The question is at which share of Hg replaced by Zn the lattice parameter c of HgCdSe2 (Pmn2_1) reaches 5.96 Å, within 0.01 Å. Calculations with PET-MAD-S 1.6 in UPET answer it. The available runs are limited to 0, 25, 50, 75 and 100 %.

At 100 %, the first run gives 5.90 Å.

Too low a result at the end of the range leaves only one direction open. The first run gave such a result. The next run therefore uses 75 %. It yields 5.96 Å. The result is close enough to the target. The search took two runs.